The question here is which of 10 crystals that contain copper has a density of 5.0 g/cm³, within 0.2 g/cm³. We calculate the density one candidate at a time, with PET-OMat-S in UPET 0.3.1. To guide the choice, here is the known mean atomic mass of each candidate.

```
candidate,mean atomic mass (u)
Cu4AgCl5 (Immm),54
Mn2CuAuAs2 (P-4m2),87
Al8CoCu2Rh (P422),42
CuAgP2Se2 (Pmc2_1),65
LiCu2Ge (Heusler),52
Cu2BiS3 (P2_1/c),72
CuS (Cmcm),48
In2CuO4 (spinel),51
CoCu3Ag (I4mm),71
LaCeCu2Sn2 (P-6m2),107
```

Earlier results for crystals that contain copper show that those with a higher mean atomic mass mostly have a higher density. This guides which candidate to try next.

First up is Cu2BiS3. The calculation gives a density of 5.4 g/cm³.

Too high, so we pick a candidate with a lower mean atomic mass. CuAgP2Se2 has 65 u and gives 5.0 g/cm³.

The result lies within the tolerance, which makes this crystal the answer.